Sought: the biaxial strain in its plane at which Sb2Te3 (single layer) has an electron affinity of 4.41 eV, within 0.01 eV. Calculated with PBE in GPAW. Calculations can be run at -0.5, 0, +0.5 and +1 % only.

The search starts at 0 %, with a result of 4.33 eV. This is too low, and one run does not show which way to go. A second run at +1 % gives 4.49 eV. A straight line through the last two runs reaches the target at about +0.50 %. The nearest available setting, +0.5 %, gives 4.41 eV. Result at +0.5 %: 4.41 eV. This meets the target of 4.41 eV.